# Candidates for a target Young's modulus among crystals that contain titanium

Sought: a crystal, out of 13 crystals that contain titanium, whose Young's modulus is within 10.00 GPa of 397.08 GPa. Method: PET-MAD-S 1.6. Program: UPET 0.3.1. One candidate per run. Table: formation energy of the candidates, from earlier calculations.

```
candidate,formation energy (eV/atom)
Zr2HfTi2N5 (Immm),-1.93
TiTaAlRu (P4mm),-0.37
Ti6Al5Ga (C2/m),-0.48
TiAgRu2 (P4/mmm),-0.05
BaTiAg2Se4 (I222),-1.15
Hf2TiC2N (I4mm),-1.41
Ti3Ta2CN4 (Cm),-1.34
Zr2HfTiSi4 (P2_1),-0.89
TiTaN2 (P-6m2),-1.64
Ti2AlGa (Pmmm),-0.51
Ti2MoN3 (P-3m1),-1.41
TiTa5C6 (C2/m),-0.81
ZrTiH2 (Pm),-0.41
```

Trend for crystals that contain titanium from earlier results: higher formation energy, mostly lower Young's modulus. The search follows this trend.

1. First, TiTaAlRu is calculated, giving 159.86 GPa.
2. This is too low, so a crystal with a lower formation energy is next: Ti3Ta2CN4, with a formation energy of -1.34 eV/atom. It gives 401.11 GPa.

The target of 397.08 GPa is met by Ti3Ta2CN4, at 401.11 GPa. Total: two runs.